Locating a target electron affinity among sheets that contain selenium

One at a time, candidates from 9 sheets that contain selenium are calculated with PBEsol+D3 in SIESTA until one shows an electron affinity of 4.192 eV, within 0.060 eV. Earlier calculations give the band gap of each candidate, as listed below.

| candidate | form | band gap (eV) |
|---|---|---|
| InSe | 3 layers | 0.848 |
| In3Se2S | single layer | 1.869 |
| GaSe | single layer | 2.236 |
| ZnBi2Se4 | 2 layers | 0.493 |
| AlGa5Te5Se | single layer | 1.484 |
| SnSe2 | single layer | 0.778 |
| Bi2Se3 | single layer | 0.972 |
| Sb2Se3 | single layer | 0.820 |
| Al2SeS | 3 layers | 1.421 |

Earlier results for sheets that contain selenium show that those with a larger band gap mostly have a smaller electron affinity. This relation guides the choice among the candidates. For Sb2Se3, the first candidate, the calculated electron affinity is 4.394 eV. Since the value is too high, Bi2Se3 is chosen next for its larger band gap of 0.972 eV. It yields 5.024 eV. Against the rule of thumb, Bi2Se3 moved the value away from the target. The band gap alone does not decide the result, and the search continues. Since the value is too high, In3Se2S is chosen next for its larger band gap of 1.869 eV. It yields 4.211 eV. The value matches 4.192 eV within the tolerance, so this is the crystal sought.